# Finding the strain along [100] under uniaxial stress at which Si2N2O (Cmc2_1) reaches a target maximum zone-centre phonon frequency without LO shift

At what strain along [100] under uniaxial stress does Si2N2O (Cmc2_1) reach a maximum zone-centre phonon frequency without LO shift of 1062.7 cm⁻¹, within 3.0 cm⁻¹? Calculations with LDA in VASP can answer that, as follows. Only the following settings can be run: -2, -1, 0, +1 and +2 %.

The first calculation is at 0 % and yields 1077.8 cm⁻¹. Too high so far. To see which way the value moves, a second run at +2 % is needed, and it gives 1048.8 cm⁻¹. Drawing a straight line through the last two points puts the target near +1.0 %. I used +1 %, the closest available setting, and got 1063.6 cm⁻¹. That is within tolerance of the target, so the search stops here.